# Looking among crystals of four elements for a given maximum zone-centre phonon frequency without LO shift

Among 11 crystals of four elements, we look for one with a maximum zone-centre phonon frequency without LO shift of 670.57 cm⁻¹, to within 10.00 cm⁻¹. Each candidate is calculated in turn with PET-OMat-S, using UPET.

The following table lists the bulk modulus for each candidate, taken from earlier calculations.

```
candidate,structure,bulk modulus (GPa)
AlInBiAs,Pmm2,43.3
MnAlNiAu,Pmmm,114.5
ZrCoRuSi2,I-4m2,176.9
MgNi2AgGe2,Pmn2_1,102.5
Co2SbAsSe2,P2_1,117.3
BeCdSeS,R3m,56.9
ZrNb4C2N3,P-6m2,265.9
Al2Cu2Te3S,C2,56.1
Nb4WCN4,R3m,293.0
CdSnTeSe,P3m1,27.0
Ge3Sn2Pb2C,R3m,44.9
```

Among crystals of four elements, a higher bulk modulus has mostly gone with a higher maximum zone-centre phonon frequency without LO shift in earlier results. We use this to decide which candidate to try.

We start with Al2Cu2Te3S, which gives 366.97 cm⁻¹.

The result falls short of the target. Next comes ZrNb4C2N3, with a higher bulk modulus of 265.9 GPa, and it gives 617.86 cm⁻¹.

That is too low, so we turn to a crystal with a higher bulk modulus: Nb4WCN4, whose bulk modulus is 293.0 GPa. It gives 667.42 cm⁻¹.

This crystal satisfies the requirement, and we can stop after three runs.